We want the biaxial strain in its plane at which GaInSeS (single layer) has a band gap of 1.70 eV, give or take 0.02 eV. The runs below use PBEsol in GPAW 26.7.0 with local orbitals. The crystal structures were relaxed beforehand with r2SCAN, not with the method used for these values. For this one, runs can be done at -1, -0.5, 0, +0.5 and +1 % and nowhere in between.

A first calculation at 0 % comes out at 1.61 eV. Too low, but a single run doesn't show the trend. A second run at +0.5 % gives 1.52 eV.

The linear estimate through the last two runs is about −0.50 %. Running the nearest setting, −0.5 %, gives 1.70 eV. That meets the target within the tolerance, and the search ends here.